**A crystal with a chosen formation energy among crystals of space group Pa-3**

The goal here is to find, among 9 crystals of space group Pa-3, one with a formation energy of -0.10 eV/atom, within 0.01 eV/atom. Candidates were calculated one after another with PET-MAD-S 1.6 in UPET.

Earlier calculations give the following values of volume per atom for the candidates.

| candidate | volume per atom (Å³) |
|---|---|
| PtBi2 | 25.82 |
| PdSe2 | 20.49 |
| PtAs2 | 18.20 |
| ZnSe2 | 20.83 |
| PdS2 | 17.38 |
| AuSb2 | 25.70 |
| OsSe2 | 17.95 |
| PdTe2 | 25.29 |
| HgSe2 | 26.08 |

Among crystals of space group Pa-3, a larger volume per atom has mostly gone with a higher formation energy in earlier results, and the search uses this.

1. Starting with PtBi2, the calculated formation energy is -0.27 eV/atom.
2. The value falls short, which points to a crystal with a larger volume per atom. Next is HgSe2 (26.08 Å³), giving -0.10 eV/atom.

That settles it. This crystal is the one looked for, after two runs in total.